Target: a formation energy of -2.13 eV/atom, within 0.08 eV/atom, among 11 crystals of three elements. Candidates were calculated one by one with PBEsol in VASP. The candidates with their known mean atomic mass:

```json
[
  {"candidate": "Na2CaSe2 (Ibam)", "mean atomic mass (u)": 48.80},
  {"candidate": "CdPbTe2 (Cm)", "mean atomic mass (u)": 143.70},
  {"candidate": "ScAl8Co4 (I4/mmm)", "mean atomic mass (u)": 38.20},
  {"candidate": "VGaO3 (R32)", "mean atomic mass (u)": 33.73},
  {"candidate": "Sr3Cu2O5 (Immm)", "mean atomic mass (u)": 46.99},
  {"candidate": "MnGa2S4 (I-4)", "mean atomic mass (u)": 46.09},
  {"candidate": "Al4CuW (Cmme)", "mean atomic mass (u)": 59.22},
  {"candidate": "LiAgSe (P4/mmm)", "mean atomic mass (u)": 64.59},
  {"candidate": "Co2AgIr (Pmm2)", "mean atomic mass (u)": 104.49},
  {"candidate": "AlIn3Sb4 (Pm-3m)", "mean atomic mass (u)": 107.31},
  {"candidate": "V3P2Se3 (P-62m)", "mean atomic mass (u)": 56.46}
]
```

Among earlier results for crystals of three elements, those with a higher mean atomic mass mostly have a higher formation energy, which guides the choice here.

For V3P2Se3, the first candidate, the formation energy is -0.33 eV/atom. The result is above the target, so we moved to ScAl8Co4, whose mean atomic mass is lower at 38.20 u. It gives -0.53 eV/atom. Too high. A lower mean atomic mass should help, so VGaO3 (33.73 u) comes next, giving -2.10 eV/atom. This is the crystal sought, so the search ends here.